The aim is to find the biaxial strain in the (0001) plane at which SiGe2Sn (R3m) has a mean nearest-neighbour distance of 2.492 Å, within 0.001 Å. Each run is a PBE calculation in CP2K. No settings other than -3, -2, -1 and 0 % can be run.

The search begins at -1 %, which gives 2.507 Å. The result so far is too high, and stretching a crystal usually moves its atoms apart. This points to -3 %. Result: 2.492 Å. This matches the target within tolerance. Two runs in total.